### Crystals of space group I4/mmm: looking for a chosen mean nearest-neighbour distance

The aim is a crystal with a mean nearest-neighbour distance of 2.59 Å, within 0.04 Å, chosen from 9 crystals of space group I4/mmm. Candidates are calculated one by one with r2SCAN in GPAW.

I already know the mean atomic mass of all candidates. Here it is:

| candidate | mean atomic mass (u) |
|---|---|
| NaAgSe | 70 |
| Li2CN2 | 11 |
| SrPd2Si2 | 71 |
| Li2GeN2 | 23 |
| Ag2PdH2 | 65 |
| Cs2PdI2Br4 | 105 |
| YC2 | 38 |
| SrRh2Ge2 | 88 |
| Li2SiN2 | 14 |

Earlier results tell me that, for crystals of space group I4/mmm, the mean nearest-neighbour distance mostly follows the mean atomic mass. This guides which candidate I try next. My first choice is SrPd2Si2, with a result of 2.65 Å. That is too high, so I turn to a crystal with a lower mean atomic mass: Ag2PdH2, at 65 u. It gives 1.80 Å. A straight line through the last two results puts the target at a mean atomic mass of about 71 u. Of the crystals left, NaAgSe comes nearest, at 70 u, and it gives 2.60 Å. The result for NaAgSe is 2.60 Å, which meets the target of 2.59 Å after three runs.